### Adjustment of strain along [0001] under uniaxial stress to reach a set band gap for Mo2Te3Se (P3m1)

This search determined the strain along [0001] under uniaxial stress at which the band gap of Mo2Te3Se (P3m1) equalled 0.50 eV within 0.01 eV, using LDA in SIESTA. The geometries used here came from an earlier relaxation with rev-vdW-DF2. The available settings were limited to -1.6, -0.8, 0, +0.8 and +1.6 %, and no runs were made at other values.

Starting at +0.8 %, the calculation returned 0.59 eV. Because the value was too high and the direction of change was not yet known, -0.8 % was tried next, with a result of 0.50 eV. This met the tolerance, and the search stopped after two runs.